### Finding a target Young's modulus among crystals of space group P6_3/mmc

The question was which of 14 crystals of space group P6_3/mmc had a Young's modulus of 108 GPa, within 5 GPa. We calculated the Young's modulus one candidate at a time, with PET-OMAD-S in UPET.

The table shows the mean nearest-neighbour distance of the candidates, as found in earlier calculations.

```
candidate  mean nearest-neighbour distance (Å)
BaMg2                                   3.3758
Pt2Sb3                                  2.7712
SiGe                                    2.3706
Ti3Ga                                   2.7626
KCuTe                                   2.8861
Rb3As                                   3.4925
Ag3Pt                                   2.8167
KZnP                                    2.6991
SrAl2P2                                 2.5544
LiNbO2                                  2.1090
MgAlAu2                                 2.6876
Hf3Be                                   2.8765
BaO                                     2.5966
LiO                                     1.7836
```

We relied on a trend seen in crystals of space group P6_3/mmc. Where the mean nearest-neighbour distance was larger, the Young's modulus was mostly lower. The next candidate was picked on that basis.

We started with KZnP. It gave 65 GPa. The value fell short, so we moved to a smaller mean nearest-neighbour distance. SiGe, at 2.3706 Å, gave 116 GPa. Fitting a straight line to the last two results gave a mean nearest-neighbour distance of about 2.4221 Å. The next run was on SrAl2P2, with 2.5544 Å. The value was 110 GPa. That result lay within the tolerance. This was the crystal looked for, found after three runs.